Suppose we need the pressure of AlN (rock salt) to be 17.7 GPa, to within 1.0 GPa. At which volume per atom does that happen? Calculations with PBE+D3(BJ) in the unnamed plane-wave code can tell us. Keep in mind that runs can only be done at the following settings: 7.739, 7.885, 8.05, 8.207, 8.209, 8.421 and 8.542 Å³.

Our first try is at 8.05 Å³, and it gives 5.6 GPa. So far the value is too low. Since a smaller volume means a higher pressure, the next setting should lie on the side this points to, so we try 7.739 Å³. It gives 17.7 GPa. That is within the tolerance of the target, so the search is finished.